## Finding the strain along [001] under uniaxial stress that gives La2LuAlO6 (C2/m) a wanted density

At which strain along [001] under uniaxial stress does the density of La2LuAlO6 (C2/m) reach 7.472 g/cm³, within 0.004 g/cm³? To answer this, calculations with r2SCAN in VASP are run at several settings. For this question we are restricted to runs at -1.6, -0.8, 0, +0.8 and +1.6 %.

We begin at 0 %, where the calculation yields 7.493 g/cm³. The result up to this point is too high. It is known that stretching a crystal usually lowers its density, so the setting has to be shifted accordingly, and with +1.6 % the calculation gives 7.450 g/cm³. From the last two points, a straight line hits the target at about +0.78 %. Running at +0.8 %, as close as the settings allow, yields 7.471 g/cm³. With this result inside the tolerance, the search stops, having taken three runs in total.